Calculations with PET-OMat-S+D3(BJ) in UPET determine the biaxial strain in the (100) plane at which W2Mo2Se5S3 (Cm) has a volume per atom of 18.68 Å³, to within 0.04 Å³. The available settings are limited to -1, 0, +1 and +2 %.

First run, at 0 %: 18.95 Å³. Current result: too high. Because stretching a crystal usually gives it more volume, the search moves to -1 %. Result: 18.68 Å³. This is within tolerance. The search ends.